The task was to find the strain along [100] under uniaxial stress at which the mean nearest-neighbour distance of TiTaCo6 (P4/mmm) reached 2.472 Å, within 0.001 Å. This was determined with LDA calculations in GPAW. No runs could be made outside the settings 0, +1.2, +2.4 and +3.6 %.

The first run, at +2.4 %, gave 2.462 Å. The result fell short of the target, and a single run did not show which way to go. A second run at +3.6 % gave 2.453 Å. A straight-line estimate through the last two results gave roughly +1.1 %. Rounded to the nearest available setting, +1.2 %, this yielded 2.472 Å. The search ended at +1.2 %, where 2.472 Å met the target. It required three runs in all.